Using LAMMPS with rigid-ion Morse, the search determines the biaxial strain in the (001) plane at which the mean nearest-neighbour distance of Si3GeO8 (C2/m) equals 1.8336 Å, within a tolerance of 0.0004 Å. The available settings are 0, +0.8, +1.6 and +2.4 %, and runs at any other setting are not possible.

The first run, at 0 %, gives 1.8270 Å. It is known that stretching a crystal usually moves its atoms apart. With the value so far too low, the workflow continues on the side this indicates and calculates +0.8 %, which yields 1.8328 Å. The last step moved the value in the right direction but not far enough, so the next run goes further, to +1.6 %, and gives 1.8347 Å. The settings +0.8 % and +1.6 % are neighbours among those available, and the target of 1.8336 Å lies between their results, yet neither result falls within the tolerance. The closest is +0.8 %, with 1.8328 Å. A straight line between the two results reaches the target at about +1.14 %.